Calculations with rigid-ion Morse in LAMMPS are used to determine the strain along [010] under uniaxial stress at which SrSnO3 (Pnma) has a density of 6.284 g/cm³, within 0.005 g/cm³. Because the runs were restricted to -1, 0, +1 and +2 %, intermediate settings are not considered here.

A first calculation is made at 0 % and gives 6.323 g/cm³. As the result is too high and stretching a crystal usually lowers its density, the search moves to +1 %. That run gives 6.294 g/cm³. Although the last step went the right way, it fell short, so the next run is made further on at +2 %. It yields 6.269 g/cm³. The target 6.284 g/cm³ falls between the results for +1 % and +2 %, which are adjacent settings. Both miss the tolerance. Closest: +1 %, at 6.294 g/cm³. A straight line between the two results crosses the target near +1.4 %.